This memo records a search among 13 crystals that contain indium for an elastic constant C12 of 24.8 GPa within 4.0 GPa, calculating one candidate at a time with SevenNet-l3i5 in SevenNet 0.13.0. Candidate volumes per atom from earlier calculations are tabulated below.

```json
[
  {"candidate": "In4Sb3P (P-4m2)", "volume per atom (Å³)": 33.95},
  {"candidate": "InAs (rock salt)", "volume per atom (Å³)": 23.86},
  {"candidate": "Ga3InCd2O8 (R-3m)", "volume per atom (Å³)": 12.54},
  {"candidate": "InSb (wurtzite)", "volume per atom (Å³)": 36.58},
  {"candidate": "TiIn3O6 (R3)", "volume per atom (Å³)": 12.79},
  {"candidate": "YIn (CsCl type)", "volume per atom (Å³)": 26.83},
  {"candidate": "InN (zinc blende)", "volume per atom (Å³)": 16.19},
  {"candidate": "GaInSbP (R3m)", "volume per atom (Å³)": 28.22},
  {"candidate": "InNi3 (I4/mmm)", "volume per atom (Å³)": 13.00},
  {"candidate": "YScInN3 (I4mm)", "volume per atom (Å³)": 13.24},
  {"candidate": "InCuAu2 (P3m1)", "volume per atom (Å³)": 18.05},
  {"candidate": "La3InO (Pm-3m)", "volume per atom (Å³)": 26.75},
  {"candidate": "InAuSe (P4/mmm)", "volume per atom (Å³)": 30.22}
]
```

Earlier results for crystals that contain indium show that a larger volume per atom mostly goes with a lower elastic constant C12. This guides the choice among crystals that contain indium.

First run: YScInN3, giving 79.0 GPa. The result is above the target, so the next candidate has a larger volume per atom: La3InO, at 26.75 Å³. It gives 51.0 GPa. The last value is too high. Moving to a larger volume per atom, the next candidate is In4Sb3P, with 33.95 Å³. It gives 25.7 GPa. The target of 24.8 GPa is met by this crystal, and the search stops here.